A value of the pressure is looked for at which the volume per atom of AlB2N3 (C2/m) lies within 0.02 Å³ of 9.93 Å³. The calculations are done in VASP with r2SCAN+rVV10. It should be kept in mind that runs are possible at 0, 0.5, 1 and 1.5 GPa and at no other settings.

A value of 10.31 Å³ is found in the first run, which is made at 0 GPa. A value that is too high has been obtained. As pressure lowers the volume per atom, the next run is made at 0.5 GPa. This run yields 10.17 Å³. If a straight line is drawn through the last two results, the target is reached at about 1.36 GPa. The run is made at the nearest available setting, 1.5 GPa, and gives 9.93 Å³. The difference from the target, 9.93 Å³, is now within the tolerance, so the search can be ended.

All runs described above are listed in the table below, in the order in which they were made.

| pressure (GPa) | volume per atom (Å³) |
|---|---|
| 0 | 10.31 |
| 0.5 | 10.17 |
| 1.5 | 9.93 |